**Candidate search by transverse speed of sound across crystals of three elements**

Using VASP with r2SCAN+rVV10, 16 crystals of three elements are screened one at a time for a transverse speed of sound of 4.535 km/s, within 0.100 km/s.

Already available for all candidates is the mean atomic mass, shown below.

```
candidate         structure  mean atomic mass (u)
KMnBi                P4/nmm                101.01
Ca3PN                 Pm-3m                 33.04
KNbO3      cubic perovskite                 36.00
GaIn3N4               P-43m                 58.78
H4BrN                 P-43m                 16.32
ZrHfO4                I-4m2                 55.62
Zr3SnO8                 R-3                 43.36
La3InO                Pm-3m                109.51
CsCdCl3    cubic perovskite                 70.33
Si5Ge2C               P-42m                 37.21
HgPbTe2              P4/mmm                165.75
Al3AsP2                P3m1                 36.30
BaZrO3     cubic perovskite                 55.31
TaAlRu2             Heusler                102.52
ScGaN2                 R-3m                 35.67
Cd3Te2Se              P-3m1                111.90
```

Guided by earlier results for crystals of three elements, where a higher mean atomic mass mostly came with a lower transverse speed of sound, the search picks candidates accordingly.

Cd3Te2Se was calculated first and gives 1.967 km/s.

Since the result falls short, Ca3PN is chosen for its lower mean atomic mass of 33.04 u. Result: 4.654 km/s.

A straight line through the last two results puts the target at a mean atomic mass of about 36.53 u. Of the remaining candidates, Al3AsP2 comes nearest (36.30 u), and it gives 4.160 km/s.

That is too low, so a crystal with a lower mean atomic mass is next: ScGaN2, with a mean atomic mass of 35.67 u. It gives 4.524 km/s.

That matches the target of 4.535 km/s, and the search ends after four runs.